Determination of the share of Ge replaced by Al at which Ge3C (Cm) attains a target lattice parameter a

For Ge3C (Cm), the share of Ge replaced by Al giving a lattice parameter a of 12.1422 Å, with a tolerance of 0.0030 Å, was searched for. The calculations were carried out at the PBE level using the unnamed code. For this search, computations are limited to the settings 0, 3.7, 5.56 and 11.11 %.

The starting point was 11.11 %, for which 12.1819 Å was found. A value above the target was obtained in the first run, which used a setting at one end of the range. The search is therefore continued on the one remaining side, with 3.7 %. The result is 12.1371 Å.

The runs at 3.7 % and 11.11 % lie on either side of the target. Accordingly, 5.56 % was tried next, yielding 12.1436 Å. With 12.1436 Å at 5.56 %, the target of 12.1422 Å is met. The search required three runs. Interpolation between the runs places the exact target of 12.1422 Å at about 5.16 %.